**How the lattice parameter b of MgGeO2 (Amm2) responds to pressure**

The aim is to find the pressure at which the lattice parameter b of MgGeO2 (Amm2) reaches 3.0368 Å, within 0.0040 Å. Calculations with PBEsol in VASP 6.6.1 answer this. Only the settings 0, 5, 10 and 15 GPa were available for the runs.

The first run, at 0 GPa, gives 3.0879 Å.

The value obtained so far is too high. Since pressure usually shortens the lattice parameters, the search moves to 5 GPa. This run gives 3.0630 Å.

The last two runs suggest, on a straight line, a setting of about 10.3 GPa. The closest available choice is 10 GPa, which gives 3.0394 Å.

The result is within the tolerance. No further runs are needed.

The following table repeats each run from the text above in sequence.

| pressure (GPa) | b (Å) |
|---|---|
| 0 | 3.0879 |
| 5 | 3.0630 |
| 10 | 3.0394 |